# Target minimum direct gap in films that contain tellurium: a candidate search

For 8 films that contain tellurium, the aim is to find one with a minimum direct gap of 0.696 eV (tolerance 0.050 eV). The minimum direct gap was obtained one candidate at a time, using PBEsol in VASP.

For each candidate, mean nearest-neighbour distance is already known from earlier calculations and is listed here:

| candidate | crystal structure | film | mean nearest-neighbour distance (Å) |
|---|---|---|---|
| Mg2Zn2Te3S(010) | Cm | 10.6 Å | 2.49 |
| Mg3TeSeS(100) | Imm2 | 6.4 Å | 2.51 |
| MgZn2Te3(11-20) | P3m1 | 6.5 Å | 2.62 |
| GeTe(11-20) | R3m | 8.3 Å | 2.77 |
| BiSbTe2Se(010) | Cm | 8.5 Å | 2.77 |
| Cd2Hg3Te4Se(100) | Imm2 | 9.1 Å | 2.71 |
| CdHgTeS(11-20) | P3m1 | 6.6 Å | 2.55 |
| Pb5Te2Se3(110) | C2/m | 8.3 Å | 2.91 |

Previous results on films that contain tellurium were used as a guide. For these, a larger mean nearest-neighbour distance has mostly been accompanied by a smaller minimum direct gap.

Cd2Hg3Te4Se(100) was calculated first and gives 0.858 eV.

The value is too high. A candidate with a larger mean nearest-neighbour distance, GeTe(11-20) at 2.77 Å, was calculated next and yields 0.690 eV.

The result lies within tolerance, so this is the crystal being searched for.